A survey of single layers in pursuit of a target in-plane Young's modulus

Calculations with CHGNet 0.3.0 in the chgnet package are used to identify which of 11 single layers reaches an in-plane Young's modulus of 21 N/m, within 2 N/m. The candidates are treated one at a time. Previous calculations have established the mean nearest-neighbour distance of all the candidates, which are summarised in the table below.

```
candidate  mean nearest-neighbour distance (Å)
MoTeS                                     2.53
HfTeSe                                    2.76
ReSeS                                     2.43
W2Se3S                                    2.48
Bi2Te3                                    3.08
RbF                                       2.81
Si5C3                                     1.85
HfTi2Se6                                  2.59
TiSe2                                     2.57
KF                                        2.66
GaAgSeS                                   2.46
```

The choice of candidates is guided by a trend seen in earlier results for single layers, in which a larger mean nearest-neighbour distance is mostly accompanied by a lower in-plane Young's modulus.

1. The first candidate is W2Se3S, whose in-plane Young's modulus comes out as 70 N/m.
2. The last result lies above the target, which points to a crystal with a larger mean nearest-neighbour distance. Bi2Te3, at 3.08 Å, produces 7 N/m.
3. Linear estimation gives a mean nearest-neighbour distance of about 2.95 Å for the target. Among the candidates left, RbF lies nearest at 2.81 Å, and its result is 22 N/m.

With this value close to 21 N/m, the search has found its crystal after three runs.